# A search among crystals of space group Cmc2_1 for a given Young's modulus

Among 9 crystals of space group Cmc2_1, a crystal is sought whose Young's modulus lies within 10 GPa of 320 GPa. The Young's modulus is obtained candidate by candidate from r2SCAN calculations in the unnamed plane-wave code.

The table below records the volume per atom of the candidates, taken from earlier calculations.

```
candidate  volume per atom (Å³)
Al2GaN3                   10.73
Ge2N2O                    13.80
MoP2                      14.76
Sr2ZnAsP                  26.26
Ti2N2O                    16.36
Si2SnC3                   11.94
Si2Ge3Sn                  23.43
Si2N2O                    11.87
ZrHf2AlN                  16.92
```

The choice among the candidates draws on earlier results for crystals of space group Cmc2_1, in which those with a larger volume per atom mostly have a lower Young's modulus.

The first candidate is Si2Ge3Sn, whose Young's modulus comes out as 129 GPa. Since the value falls short of the target, the next candidate was chosen with a smaller volume per atom. This is Ge2N2O, at 13.80 Å³, and the result was 157 GPa. As the value is too low, the search moved to a smaller volume per atom, taking Al2GaN3 (10.73 Å³). The outcome was 314 GPa. This identifies the crystal sought, and no further candidates need to be examined.